Selecting from crystals of the ReO3 type by density

The task: find one of 10 crystals of the ReO3 type whose density is 2.335 g/cm³, within 0.200 g/cm³. We calculate candidates one by one with PBEsol in VASP.

We already know the mean atomic mass for each candidate:

```
candidate  mean atomic mass (u)
CoCl3                      41.3
WS3                        70.0
Na3N                       20.7
MoO3                       36.0
YCl3                       48.8
LuF3                       58.0
YBr3                       82.2
WSe3                      105.2
Li3N                        8.7
BH3                         3.5
```

The choice follows a trend from earlier results for crystals of the ReO3 type: a higher mean atomic mass mostly comes with a higher density.

The search begins with BH3, at a density of 1.048 g/cm³.

The result lies below the target. The next candidate needs a higher mean atomic mass. We take Na3N (20.7 u) and get 1.323 g/cm³.

The linear estimate gives a mean atomic mass of about 84.0 u. Of the crystals left, YBr3 lies nearest, at 82.2 u. We get 3.262 g/cm³.

A straight line through the two latest results points to a mean atomic mass near 52.8 u. The remaining candidate closest to this is YCl3 (48.8 u). The calculation yields 2.283 g/cm³.

This is the crystal we are looking for, so the search ends.